Which of 13 crystals that contain ruthenium has a density of states near the Fermi level of 0.202 states/eV per atom, within 0.030 states/eV per atom? The density of states near the Fermi level was calculated for one candidate at a time with r2SCAN in VASP. The table below lists the mean atomic mass of each candidate, which is already known.

| candidate | mean atomic mass (u) |
|---|---|
| Ca2ZrRuO6 (P4/mmm) | 37 |
| RuMoN2 (P3m1) | 56 |
| RuN (zinc blende) | 58 |
| NiRuSi4 (P4/mmm) | 45 |
| NbRu6Mo (P4/mmm) | 99 |
| RuMo (P-3m1) | 99 |
| NiRu2Si2Ge (P4/mmm) | 65 |
| CoIrRuW (Pmmm) | 134 |
| Pd2Ru3Si3Ge2 (Cmmm) | 75 |
| VRu3 (Cu3Au type) | 89 |
| Ir5Ru (C2/m) | 177 |
| Al3CuRu (I4mm) | 49 |
| AlRuBi2O6 (R-3m) | 64 |

In earlier results for crystals that contain ruthenium, crystals with a higher mean atomic mass have mostly shown a higher density of states near the Fermi level. This observation is used to choose among the candidates.

The first candidate is RuN, whose density of states near the Fermi level comes out as 0.546 states/eV per atom. The value lies above the target. Ca2ZrRuO6, whose mean atomic mass is lower at 37 u, is therefore calculated next and gives 0.203 states/eV per atom. This crystal meets the target within the tolerance and is the one sought.